### Finding the share of Ta replaced by W that gives Ta3NbC3 (R3m) a chosen density

For Ta3NbC3 (R3m), we search for the share of Ta replaced by W that brings the density to 12.82 g/cm³, accepting any result within 0.06 g/cm³. All runs use PBE in SIESTA 5.4.2. Runs are available at 0, 16.7, 66.7, 83.3 and 100 % and at no other settings.

At 66.7 %, the starting point, the calculation yields 13.49 g/cm³. This is too high. With a single run we cannot tell which direction to move, so a second run is made at 83.3 %. It gives 13.69 g/cm³.

Drawing a straight line through the last two points puts the target near 11 %. We run the closest available setting, 16.7 %, and obtain 12.95 g/cm³. Fitting a straight line through the last two runs, we expect the target near 5 %. The closest setting available is 0 %, and there the result is 12.79 g/cm³. That is within the tolerance, and the search stops here, after four runs in total.